The aim is to identify, among 9 crystals that contain hafnium, a crystal with a band gap of 0.806 eV within 0.050 eV, calculating the band gap of one candidate after another with GFN1-xTB in tblite. What is known beforehand is the mean atomic mass of each candidate, as given below.

| candidate | structure | mean atomic mass (u) |
|---|---|---|
| HfSi2N4 | Imma | 42 |
| Zr3HfS8 | I-42m | 59 |
| ZrHfTi2Se8 | C222 | 83 |
| Zr3HfS8 | P-4m2 | 59 |
| HfSi4C5 | Imm2 | 35 |
| HfSi4GeC6 | P3m1 | 36 |
| HfTa2Si9C12 | P31m | 39 |
| Zr2HfNbS8 | C222 | 59 |
| HfSi3C4 | Amm2 | 39 |

Earlier results for crystals that contain hafnium show that those with a higher mean atomic mass mostly have a smaller band gap, and this guides the choice of candidates.

The crystal Zr3HfS8 (P-4m2) comes first, and its band gap turns out to be 0.685 eV.

As the result is too low, the search moves to a lower mean atomic mass and takes HfSi2N4 (42 u), which comes out at 0.808 eV.

With this the result falls inside the tolerance, which identifies the crystal that was looked for.